We searched for the shear strain between [100] and [010] at which ZrHfO4 (P2_1/m) had a minimum direct gap of 4.193 eV, allowing a deviation of 0.006 eV. All runs used PBE in VASP 6.6.1. We restricted ourselves to 0, +2.25, +4.5 and +6.75 %, because no calculations could be carried out at any other setting.

We began with a run at 0 %, which gave 4.307 eV. We had started at one end of the range, and the result there was already too high. Because no setting lay further out on that side, the search could only continue in the other direction. The next run used +4.5 % and returned 4.234 eV.

We drew a straight line through the last two results. It crossed the target at about +7.0 %, so we ran the nearest available setting, +6.75 %, and got 4.192 eV. That result fell within the tolerance of the target, and we ended the search after three runs.